The question for ZnHgSeS (P3m1) is at which biaxial strain in the (0001) plane its density reaches 6.480 g/cm³, within 0.010 g/cm³. I am answering it with PET-MAD-S 1.6 calculations in UPET. I have set up calculations at -0.8, 0, +0.8 and +1.6 % only. Settings between these values are not possible.

At +0.8 % I get 6.351 g/cm³. The value so far was too low. Since stretching a crystal usually lowers its density, I moved to 0 %, on the side this points to, and obtained 6.416 g/cm³. From a straight line through the two most recent points, the target should be near −0.79 %. Running at −0.8 %, the closest available setting, gives 6.484 g/cm³. This is within the tolerance, so I stopped the search after three runs.